Calculations with MEAM in LAMMPS 22 Jul 2025 determine the shear modulus of 11 crystals that contain nickel, one at a time, until one comes to 70 GPa, within 1 GPa. For each candidate, the volume per atom is known from earlier calculations:

<table>
<tr><th>candidate</th><th>volume per atom (Å³)</th></tr>
<tr><td>FeCoNi2 (Cmmm)</td><td>11.266</td></tr>
<tr><td>Mn2FeCo2Ni7 (Pm)</td><td>11.265</td></tr>
<tr><td>Fe2Ni (I4/mmm)</td><td>11.613</td></tr>
<tr><td>Fe7Co4Ni3 (P4/mmm)</td><td>11.579</td></tr>
<tr><td>Fe3Co2Ni (P-3m1)</td><td>11.639</td></tr>
<tr><td>Fe2CoNi2 (I4mm)</td><td>11.339</td></tr>
<tr><td>Fe2Co4Ni (C2/m)</td><td>11.329</td></tr>
<tr><td>MnFe2Co2Ni7 (P-4m2)</td><td>11.257</td></tr>
<tr><td>MnFe2CoNi8 (C2/m)</td><td>11.260</td></tr>
<tr><td>Fe7Co6Ni (P2/m)</td><td>11.643</td></tr>
<tr><td>FeCoNi (C2/m)</td><td>11.323</td></tr>
</table>

Earlier results for crystals that contain nickel show that those with a larger volume per atom mostly have a lower shear modulus. This trend guided the choice of candidates.

The search starts with Fe7Co4Ni3, which gives 62 GPa. The target lies above this value, so Fe2Co4Ni, at a smaller volume per atom of 11.329 Å³, is calculated next: 71 GPa. This is the crystal sought. The search took two runs.